Which of 12 crystals of four elements has a minimum direct gap of 0.714 eV, within 0.080 eV? I calculated the minimum direct gap with HLE17 in VASP, one candidate at a time. The crystal structures come from an earlier relaxation with PBEsol.

Below, each candidate is listed with its known mean atomic mass.

```
candidate	mean atomic mass (u)
AlHgSbSe (R3m)	107
Zn3CdSe2S2 (Cmm2)	66
AlCdSbSe (R3m)	85
Zn3PbSe2S2 (Cmm2)	78
Sn3TeSeS (P3m1)	99
ZnAlSbSe (R3m)	73
Pb3TeSeS (P3m1)	143
Zn3SnSe2S2 (Cmm2)	67
MgBeCd2Te4 (P3m1)	96
Ge3TeSeS (Cm)	76
MgZn2BeTe4 (P3m1)	84
MgZn3Se2S2 (Cmm2)	55
```

For crystals of four elements, earlier results indicate that a higher mean atomic mass mostly goes with a smaller value of minimum direct gap, and I chose the candidates with this in mind.

The first candidate is Zn3SnSe2S2, and its minimum direct gap comes out as 2.265 eV. That is too high, so I turned next to a crystal with a higher mean atomic mass: Sn3TeSeS, whose mean atomic mass is 99 u. It gives 0.262 eV. A straight line through the last two results puts the target at a mean atomic mass of about 92 u. Of the remaining candidates, MgBeCd2Te4 comes closest (96 u), and it gives 1.987 eV. After three runs, the search ends without a match. From the results so far and the rule that guided the search, I expected the wanted crystal to have a mean atomic mass between 96 u and 99 u, but none of the untried candidates falls in that range. The closest result was that of Sn3TeSeS, at 0.262 eV.